Calculations with r2SCAN+rVV10, run in the unnamed code, are used here to find which of 14 crystals that contain magnesium has an elastic constant C13 of 54.10 GPa, within a tolerance of 3.00 GPa, testing one candidate at a time.

Earlier calculations already provide the formation energy of each candidate, as listed below.

```
candidate           formation energy (eV/atom)
MgTiO3 (R3c)                           −3.2766
MgSiO3 (R3c)                           −2.9215
MgHfAl2O6 (P4/mmm)                     −2.9743
Mg3ZnO4 (R-3m)                         −2.6650
BaMg4Si3 (P4/mmm)                      −0.3483
MgSiP2 (I-42d)                         −0.5182
MgZnSn2O6 (R3)                         −2.0854
MgSiAs2 (I-42d)                        −0.4092
MgHf2ZnO6 (R3)                         −3.1681
MgPbO3 (R3c)                           −1.8548
MgZnGe2O6 (R3)                         −2.1192
Mg2ZrTiO6 (P4/mmm)                     −2.7503
MgGeO3 (R-3)                           −2.4089
MgBe3O4 (I-42m)                        −2.8859
```

Previous results for crystals that contain magnesium point to a pattern. Those with a higher formation energy tend to have a lower elastic constant C13, and this pattern steers the search.

First in line is Mg3ZnO4, with a result of 83.79 GPa. This is too high, so the next candidate should have a higher formation energy: MgPbO3, with −1.8548 eV/atom. It gives 81.67 GPa. To bring the value down toward the target, we take MgSiAs2, with a higher formation energy of −0.4092 eV/atom. Its result is 56.05 GPa. This result is within the tolerance, and so this crystal is the answer to the search.